## Screening films with (11-20) faces by ionisation energy

An ionisation energy of 6.4 eV is wanted, within 0.1 eV. The candidates are 15 films with (11-20) faces. Each is calculated in turn, with PBE in CP2K 2026.2. For each candidate, band gap has already been calculated. The results are given in the table.

| candidate | crystal structure | film | band gap (eV) |
|---|---|---|---|
| KSn2AsBr2(11-20) | P-6m2 | 4.2 Å | 1.2 |
| RbAsF6(11-20) | R-3 | 11.7 Å | 4.6 |
| Al3In2SbAs4(11-20) | R3m | 4.3 Å | 1.7 |
| ZnGeN2(11-20) | R3m | 9.7 Å | 0.3 |
| Na2TaNbO6(11-20) | R-3 | 11.1 Å | 2.8 |
| MgCd2O3(11-20) | P3m1 | 5.2 Å | 1.2 |
| Al2GaSb3(11-20) | P3m1 | 8.8 Å | 0.8 |
| KLuF4(11-20) | R-3m | 3.9 Å | 6.0 |
| SrSb2O6(11-20) | P-31m | 10.7 Å | 1.9 |
| LaLu2YO6(11-20) | – | 8 Å, Y at the surface | 2.6 |
| Zr2Rh2BiSb(11-20) | R3m | 9.0 Å | 0.2 |
| AlGaO3(11-20) | R3c | 9.9 Å | 2.1 |
| ScTlS2(11-20) | P6_3/mmc | 7.6 Å | 1.8 |
| Y2ScInN4(11-20) | R-3m | 6.8 Å | 1.0 |
| LiGaSe2(11-20) | R3m | 12.2 Å | 0.9 |

Earlier results are available for films with (11-20) faces. They show that those with a larger band gap mostly have a higher ionisation energy, and the candidates are chosen accordingly.

The search begins with ScTlS2(11-20). It gives 4.8 eV.

The result is too low. A larger band gap is therefore sought. Na2TaNbO6(11-20) is chosen (2.8 eV), and it gives 6.4 eV.

This crystal meets the requirement. The search is finished after two runs.